For WSiC2 (P3m1), the question is which biaxial strain in the (0001) plane gives a volume per atom of 11.33 Å³ within 0.02 Å³. It is answered with MACE-MPA-0 calculations, run in MACE. For this question the available settings are -0.75, 0, +0.75 and +1.5 %. No other values can be computed.

The search starts at 0 %, with a result of 11.44 Å³.

It is known that stretching a crystal usually gives it more volume. As the value obtained so far is too high, the search moves to -0.75 %, and the result there is 11.32 Å³. This is within the tolerance of the target, so the search ends after two runs.